Band gap of Ba2HfTiO6 (P4mm) as a function of biaxial strain in the (001) plane

The aim is to find the biaxial strain in the (001) plane at which Ba2HfTiO6 (P4mm) has a band gap of 2.291 eV to within 0.010 eV. Each run is a PBEsol calculation in VASP 6.6.1. The accessible settings are limited to -3, -1.5, 0, +1.5 and +3 %.

At +1.5 %, the first calculation yields 2.330 eV.

This is too high, and one run does not show which way to go. A second run at +3 % gives 2.257 eV. Neither +1.5 % nor +3 % gives a result within the tolerance, although the target of 2.291 eV lies between them and no setting exists in between. The best is +3 %, with 2.257 eV. A straight line through both results meets the target at roughly +2.3 %.